I wanted to find the biaxial strain in the (001) plane at which Hf2TiVN4 (Cmmm) had a density of 10.16 g/cm³, to within 0.02 g/cm³, and ran PBEsol calculations in VASP to find it. The set of settings open to calculation was -1, 0, +1 and +2 %, and nothing else.

The starting point was 0 %, and the run there gave 10.30 g/cm³.

Since stretching a crystal usually lowers its density and the current value was too high, the next run went to +1 %. That run gave 10.16 g/cm³.

That was within the tolerance of the target, so the search stopped there.